This search finds the biaxial strain in the (0001) plane for which the density of Sr3HfTi2O9 (P-3m1) equals 5.88 g/cm³ within 0.02 g/cm³. Calculations: PBEsol, VASP 6.6.1. The available settings are -3, -1.5, 0, +1.5 and +3 %. No other settings can be run.

A first calculation at 0 % returns 6.06 g/cm³.

So far the result is too high. We know that stretching a crystal usually lowers its density. This points to +3 %, which gives 5.83 g/cm³.

The results at 0 % and +3 % bracket the target. The run at +1.5 %, in between, gives 5.95 g/cm³.

No setting meets the target. +1.5 % and +3 % are neighbours, and the target of 5.88 g/cm³ lies between their results. Neither is within the tolerance. The closest is +3 %, with 5.83 g/cm³. A straight line between the two reaches 5.88 g/cm³ at about +2.4 %.